My question here is which of 10 crystals of space group P2/m that contain sulfur reaches a lattice parameter b of 3.741 Å, with a tolerance of 0.030 Å. I answered it by calculating candidates one after another with LDA in SIESTA 5.4.2. The table below gives the mean atomic mass of every candidate, which was known before the search began.

```
candidate,mean atomic mass (u)
PtWS4,84.5
NbMoS4,52.8
PtReS4,84.9
GeSnS4,53.3
PtSnSe2S2,89.3
PtSnTe2S2,105.5
HfPtS4,83.6
WMoS4,68.0
VPtS4,62.4
Cd8Se5S3,86.9
```

For crystals of space group P2/m that contain sulfur, previous results indicate that the lattice parameter b is mostly larger when the mean atomic mass is higher. This tells me which candidate to take next.

I began with GeSnS4, for which the lattice parameter b comes out as 3.538 Å. As the value is too low, I went on to WMoS4, whose mean atomic mass of 68.0 u is higher. The calculation gives 3.114 Å. Contrary to expectation, WMoS4 moves the result away from the target. The mean atomic mass is thus only a partial guide, but I keep to the search. Since the value falls short of the target, the next candidate should have a higher mean atomic mass. I chose PtSnTe2S2 (105.5 u) and obtained 3.915 Å. Too high. The next choice is therefore PtSnSe2S2, with a lower mean atomic mass of 89.3 u. Its result is 3.730 Å. This is the crystal I was looking for, so the search ends here, after four runs.